We want to find the share of S replaced by Se at which HfS2 (CdI2 type) has a mean nearest-neighbour distance of 2.617 Å, give or take 0.007 Å. The runs use SevenNet-l3i5+D3(BJ) in SevenNet. Calculations are possible at 0, 12.5, 50, 75 and 100 %, and at no other settings.

At 100 %, the first calculation comes out at 2.670 Å. With the first run at the end of the range already too high, every remaining candidate lies on one side. The workflow picks 75 % and obtains 2.616 Å.

The result falls within the tolerance, which completes the search. Interpolated between runs, the setting for exactly 2.617 Å comes to about 75.5 %.